A wanted lattice parameter a for AgCl (rock salt), reached by changing the pressure

This search looks for the pressure that gives AgCl (rock salt) a lattice parameter a of 5.2936 Å, within 0.0080 Å. All runs use PBEsol in VASP 6.6.1. The choice is limited to 0, 2, 4 and 6 GPa. Runs at other settings are not possible.

First setting 0 GPa. The value comes out as 5.4447 Å.

Pressure usually shortens the lattice parameters. The value so far is too high. So 4 GPa is tried next. It gives 5.3370 Å.

Drawing a straight line through the two latest runs points to about 5.6 GPa. So the next run is at 6 GPa, which gives 5.2938 Å.

This lies within the tolerance. The search ends.